My goal was a strain normal to the plane of 1.1 % for Mn2ZnTe4 (spinel), within 0.2 %, by adjusting the biaxial strain in the (111) plane. I did the calculations in the chgnet package at the CHGNet 0.3.0 level. I can't choose the setting freely. The runs can be done at -1.5, -0.75, +0.75 and +1.5 % and at no other values.

Starting at +1.5 %, I got a value of −2.3 %.

The value so far was too low. Since a crystal that is stretched in a plane usually gets thinner across it, I knew which side to go to, and the next run at +0.75 % gave −1.1 %.

The last two runs, joined by a straight line, point to about −0.63 %. I went with −0.75 %, the closest I could do, which gave 1.2 %.

This is close enough to 1.1 %, and the search ended with that run.